The aim of this search is to find the biaxial strain in the (001) plane at which the mean nearest-neighbour distance of Mg10InTl (C2) reaches 3.121 Å, within 0.004 Å. Each setting is checked by a calculation with PBE in VASP. The available settings are -3.6, -2.4, -1.2 and 0 %, and runs at any other setting are not possible.

Starting at 0 %, the workflow obtains 3.153 Å. The value obtained so far is too high. Because stretching a crystal usually moves its atoms apart, the search moves to -1.2 %, which gives 3.148 Å. Since the last change helped but fell short, the setting is pushed further to -3.6 %. The result there is 3.081 Å. Drawing a straight line through the two most recent results puts the target near -2.2 %, so the next run uses the closest available setting, -2.4 %, and obtains 3.123 Å. This result lies within the tolerance around the target of 3.121 Å, so the search stops here after four runs.